### Finding the strain along [010] under uniaxial stress at which ZnAl6SnN8 (Pm) reaches a given band gap

For ZnAl6SnN8 (Pm), a band gap of 2.18 eV is wanted, with a tolerance of 0.01 eV. The strain along [010] under uniaxial stress is changed from run to run, and the band gap is calculated each time with PBE in VASP. For this question, the settings at which runs can be carried out are -4.5, -3, -1.5 and 0 %, and no others.

First, the calculation is run at 0 %, giving 2.24 eV. A value that is too high was found at the first setting, which lies at the edge of the available range. All remaining candidates are on one side of it. -1.5 % is therefore chosen, and the result is 2.17 eV. The required accuracy has been reached, and the search is finished with two runs.